We want the lattice parameter a of MoSi2 (I4/mmm) to come to 3.191 Å, within 0.003 Å, and ask which pressure achieves this. The answer comes from PET-OMat-S calculations in UPET. Only the settings 0, 3, 6 and 12 GPa are open to calculation, and no values in between can be tried.

We begin at 0 GPa and obtain 3.216 Å.

So far the value is too high. Physics gives a clear hint here: pressure usually shortens the lattice parameters. Following that hint, we move to 6 GPa and obtain 3.184 Å.

Since 0 GPa and 6 GPa bracket the target, the next run is at 3 GPa, between the two. The result is 3.199 Å.

Linear interpolation between 3 GPa and 6 GPa suggests the target of 3.191 Å would be reached at about 4.6 GPa, but that is not one of the available settings. Neither 3 GPa nor 6 GPa lands within the tolerance. The closer one is 6 GPa, which gives 3.184 Å.